Using GPAW 26.7.0 with GLLB-SC, we looked for the pressure at which ScAlN2 (R3m) attains a minimum direct gap of 5.634 eV, accepting results within 0.004 eV. The crystal structures had been relaxed with r2SCAN before these calculations. Runs are available at 0, 4, 8 and 16 GPa and at no other settings.

At 0 GPa, the starting point, the result is 5.611 eV. Because the first run was already at a limit of the range and came out too low, the remaining choices all fall on one side. 8 GPa was next in line and produced 5.652 eV. A straight line through the last two runs reaches the target at about 4.5 GPa. The nearest available setting is 4 GPa, which gives 5.634 eV. This meets the target of 5.634 eV within the tolerance, which concludes the search.